Calculations with PBE in VASP 6.6.1 determine which biaxial strain in the (100) plane brings the density of Ga3InAs4 (Cm) to 5.013 g/cm³, within 0.010 g/cm³. The available settings are restricted to -0.8, 0, +0.8 and +1.6 %.

At 0 %, the first calculation yields 5.138 g/cm³. So far the result is too high. It is known that stretching a crystal usually lowers its density. The next setting is therefore +0.8 %, and it yields 5.073 g/cm³. The last two runs define a straight line that meets the target at about +1.54 %. At +1.6 %, the nearest setting available, the result is 5.008 g/cm³. That lies within the tolerance, so no further run is needed. Total: three runs.